**Tuning the volume per atom of MgZnSe2 (Cm) by strain along [001] under uniaxial stress**

The strain along [001] under uniaxial stress at which the volume per atom of MgZnSe2 (Cm) equals 25.58 Å³ within 0.02 Å³ is sought. Calculations are carried out with PBE in SIESTA 5.4.2. Only the settings -2.4, -1.2, 0 and +1.2 % are available for runs.

A first calculation at 0 % yields 25.78 Å³. So far the result is too high. It is known that stretching a crystal usually gives it more volume. The search is therefore moved to -2.4 %, and 25.57 Å³ is obtained. The target is thereby met within the tolerance, so no further runs are made.